Finding the pressure at which InAlSb2 (R3m) reaches a target lattice parameter a

To find the pressure that brings the lattice parameter a of InAlSb2 (R3m) to 4.485 Å (tolerance 0.003 Å), we ran a series of MACE-MPA-0 calculations in MACE 0.3.16. Only the settings 0, 0.5, 1, 1.5 and 2 GPa are accessible in the present set of runs.

At 2 GPa, the initial calculation yields 4.469 Å. At this stage the result was too low. It is known that pressure usually shortens the lattice parameters, so 1.5 GPa was chosen next, giving 4.484 Å. No further settings were tried, as this value falls within the tolerance. The search thus required two runs.